The goal is a band gap of 0.85 eV for WMo3Se4S4 (Pm), give or take 0.01 eV. The question is what biaxial strain in the (001) plane gets there. We use PBE+D3(BJ) calculations in VASP to find out. Runs were possible at a fixed set of settings only. These were -3, -2, -1 and 0 %.

At 0 %, the calculation gives 0.74 eV. With -1 %, the value is 0.77 eV. This setting comes next because the first run, at one end of the range, gave a value that was too low. Only one side was left to try. A straight line through the last two runs hits the target at about -3.7 %. The nearest available setting is -3 %. It gives 0.85 eV. This is close enough to the target of 0.85 eV. The search stops after three runs.